Which of 10 crystals that contain vanadium has a mean nearest-neighbour distance of 2.113 Å, within 0.007 Å? We calculated the mean nearest-neighbour distance with r2SCAN in the unnamed code, one candidate at a time. Below, the candidates are listed with their known mean atomic mass.

\begin{tabular}{lrr}
\hline
candidate & structure & mean atomic mass (u) \\
\hline
VO2 & I4/m & 27.6 \\
VWN2 & Imm2 & 65.7 \\
VW3N4 & P-6m2 & 82.3 \\
VGeSnC & Pmm2 & 63.6 \\
HfV2N3 & P-3m1 & 53.7 \\
V2CN & P-6m2 & 32.0 \\
TaVN2 & P-6m2 & 65.0 \\
Ta2V & I4/mmm & 137.6 \\
VMoN2 & Pnnm & 43.7 \\
V3W4N7 & P3m1 & 70.4 \\
\hline
\end{tabular}

For crystals that contain vanadium, earlier results show that the mean nearest-neighbour distance is mostly larger where the mean atomic mass is higher. The search made use of this.

The first calculation, for VO2, gives 1.839 Å. To raise the result, we chose TaVN2, whose mean atomic mass is higher (65.0 u). This gives 2.124 Å. A straight line through the last two results points to a mean atomic mass near 63.6 u. The nearest candidate left is VGeSnC (63.6 u), and it gives 2.130 Å. With VGeSnC, the value moved away from the target. The mean atomic mass is therefore not all that matters, and we continued the search. To lower the result, we chose HfV2N3, whose mean atomic mass is lower (53.7 u). This gives 2.111 Å. The result lies within the tolerance. This crystal is the one sought for a target of 2.113 Å, found after four runs.